**Search among crystals of space group Cm for a specified minimum direct gap**

For a set of 10 crystals of space group Cm, a candidate with a minimum direct gap of 4.1 eV, within 0.2 eV, was sought. The calculations were performed with the unnamed code and r2SCAN+rVV10, one candidate at a time.

Values of the volume per atom are available from earlier calculations for all candidates and are collected in the following table.

```
candidate    volume per atom (Å³)
Y2TiSiO7                    13.75
Ga3Tl3TeSe5                 28.55
LaScTa2S8                   23.61
Al3B4N7                     10.74
La3ScO6                     15.55
Y2HfSiO7                    14.36
ZrTiSnSe6                   25.01
Y2ZrSiO7                    14.45
Ga3In3TeSe5                 27.96
Sc2Ge2Te4Se                 27.81
```

For crystals of space group Cm, earlier results indicate that the minimum direct gap is mostly smaller when the volume per atom is larger. This relation was applied in selecting the candidates.

For Y2HfSiO7, the first candidate, the minimum direct gap was calculated as 5.2 eV.

A crystal with a larger volume per atom was required, since the result was too high. For La3ScO6, with 15.55 Å³, the calculation yielded 4.0 eV.

With this value, the crystal sought was found, and no further candidates were examined.